The density of Mg3BN3 (P4/mmm) depends on the biaxial strain in the (001) plane. Using MACE-MPA-0 in MACE, we search for the setting that brings it to 2.82 g/cm³, within 0.01 g/cm³. Each run must use one of the following settings: -2, -1, 0, +1 and +2 %.

At +1 %, the calculation yields 2.70 g/cm³.

The value obtained so far is too low. Since stretching a crystal usually lowers its density, the next run uses 0 %, which gives 2.74 g/cm³.

A linear estimate from the last two runs places the target near -2.0 %. We therefore run at -2 %, the closest setting available, and obtain 2.82 g/cm³.

This agrees with the target of 2.82 g/cm³ within the tolerance, which concludes the search after three runs.

For reference, the following table summarises every run in the sequence in which it was performed.

```json
[
  {"strain (%)": 1, "density (g/cm³)": 2.70},
  {"strain (%)": 0, "density (g/cm³)": 2.74},
  {"strain (%)": -2, "density (g/cm³)": 2.82}
]
```